Among 16 indium-doped crystals, a crystal with a maximum gap near the Fermi level of 2.301 eV, within 0.100 eV, was sought. Candidates were calculated one after another with PBEsol in the unnamed plane-wave code.

Values of the change in volume per atom for all candidates came from earlier calculations and are shown below.

| candidate | crystal structure | defect | change in volume (%) |
|---|---|---|---|
| Si15Ge | Cm | In-doped, cell of 48 atoms | 1.2 |
| TiZnO3 | R3c | In-doped, cell of 40 atoms | 1.4 |
| Pb3O4 | Pbam | In-doped, cell of 28 atoms | -2.8 |
| MgSe | rock salt | In-doped, cell of 54 atoms | 1.0 |
| MgF2 | P4_2/mnm | In-doped, cell of 24 atoms | 6.7 |
| ZnMoO4 | P2/c | In-doped, cell of 24 atoms | 2.7 |
| CaHgSO | P6_3mc | In-doped, +1.6% biaxial strain in the (0001) plane, cell of 32 atoms | 0.1 |
| MgSnAsP | I2_12_12_1 | In-doped, cell of 32 atoms | 0.0 |
| Cd2HgS3 | Imm2 | In-doped, −0.75% biaxial strain in the (001) plane, cell of 30 atoms | 0.9 |
| Zn3CdSe2S2 | Cm | In-doped, +2.4% biaxial strain in the (11-20) plane, cell of 32 atoms | 1.5 |
| Zn4SeS3 | P-43m | In-doped, cell of 32 atoms | 2.5 |
| Cd2TeS | P3m1 | In-doped, +3% biaxial strain in the (0001) plane, cell of 36 atoms | 0.2 |
| Cd2AsP3 | C2 | In-doped, cell of 24 atoms | 1.2 |
| Zn4SiSnO8 | I-4 | In-doped, cell of 28 atoms | 1.6 |
| SrSiO3 | C2/c | In-doped, cell of 30 atoms | 3.0 |
| MgCN2 | P6_3/mmc | In-doped, cell of 72 atoms | 1.5 |

Previous results for indium-doped crystals indicated that the change in volume per atom and the maximum gap near the Fermi level mostly rose together, with a larger change in volume per atom usually meaning a larger maximum gap near the Fermi level. This informed the selection.

For the first candidate, In-doped SrSiO3, the calculation gave a maximum gap near the Fermi level of 3.691 eV.

To bring the value down, the search moved to a smaller change in volume per atom: In-doped Cd2HgS3, with 0.9 %, gave 0.352 eV.

Based on a linear estimate from the last two results, the target corresponded to a change in volume per atom of about 2.1 %. Next came In-doped Zn4SeS3, the nearest remaining candidate (2.5 %), which gave 1.253 eV.

The value fell short of the target, and In-doped ZnMoO4, whose change in volume per atom of 2.7 % was larger, was calculated next. It gave 2.249 eV.

This crystal met the target within the tolerance, which concluded the search after four runs.